### Finding a crystal with a given elastic constant C12 among crystals of three elements

MACE-MPA-0 calculations in MACE 0.3.16, done one candidate at a time, are used to find which of 12 crystals of three elements has an elastic constant C12 within 6.00 GPa of 107.81 GPa. From earlier calculations we already know the mean nearest-neighbour distance of every candidate, as the following table shows.

```json
[
  {"candidate": "GeSn3Pb4", "structure": "P-43m", "mean nearest-neighbour distance (Å)": 2.84},
  {"candidate": "VPtSi", "structure": "half-Heusler", "mean nearest-neighbour distance (Å)": 2.51},
  {"candidate": "YCo3Ir2", "structure": "P6/mmm", "mean nearest-neighbour distance (Å)": 2.61},
  {"candidate": "Si2PbC3", "structure": "P3m1", "mean nearest-neighbour distance (Å)": 1.96},
  {"candidate": "VMn2Si", "structure": "Heusler", "mean nearest-neighbour distance (Å)": 2.46},
  {"candidate": "Ga4InSb5", "structure": "I-4", "mean nearest-neighbour distance (Å)": 2.70},
  {"candidate": "K3IBr2", "structure": "P-3m1", "mean nearest-neighbour distance (Å)": 3.41},
  {"candidate": "ZnPb6Te7", "structure": "R-3m", "mean nearest-neighbour distance (Å)": 3.21},
  {"candidate": "HfNb3N4", "structure": "P-6m2", "mean nearest-neighbour distance (Å)": 2.23},
  {"candidate": "Al5As2P3", "structure": "R3m", "mean nearest-neighbour distance (Å)": 2.40},
  {"candidate": "Al2CuRh3", "structure": "P4/mmm", "mean nearest-neighbour distance (Å)": 2.56},
  {"candidate": "HgCdSe2", "structure": "P4/mmm", "mean nearest-neighbour distance (Å)": 2.89}
]
```

Earlier results for crystals of three elements show that those with a larger mean nearest-neighbour distance mostly have a lower elastic constant C12, and we use this to guide the choice. We start with HgCdSe2, which gives 40.65 GPa. This is too low, so we move to a crystal with a smaller mean nearest-neighbour distance: VMn2Si, with 2.46 Å. It gives 166.38 GPa. From a straight line through the two most recent results, the target corresponds to a mean nearest-neighbour distance of about 2.66 Å. The closest remaining crystal is Ga4InSb5 (2.70 Å), with a result of 30.73 GPa. A linear estimate from the last two results places the target near a mean nearest-neighbour distance of 2.56 Å. The nearest remaining candidate is Al2CuRh3 (2.56 Å), which yields 139.56 GPa. We next take YCo3Ir2, whose mean nearest-neighbour distance of 2.61 Å is closest to the linear estimate of 2.60 Å from the last two results. It gives 106.40 GPa. With this result inside the tolerance, the search stops here, after five runs.